**Locating the pressure at which Cu2IN (I-4m2) reaches a target change in volume per atom**

This section determines the pressure that gives Cu2IN (I-4m2) a change in volume per atom of -4.661 %, within 0.300 %, from LDA calculations in VASP. The available settings are limited to 2, 4, 6 and 8 GPa.

The search begins at 2 GPa, which gives -2.134 %. The result at the extreme setting exceeds the target, which leaves settings on a single side. Of these, 6 GPa is the next to run, and it returns -5.722 %. From a straight line through the two most recent runs, the target lies at roughly 4.8 GPa. At 4 GPa, the closest available setting, we find -4.020 %. The target of -4.661 % falls between the results of the adjacent settings 4 GPa and 6 GPa. Both miss the tolerance, so the search finds no suitable setting. The best of the two is 4 GPa, which gives -4.020 %, and a straight line between the results meets the target at about 4.8 GPa.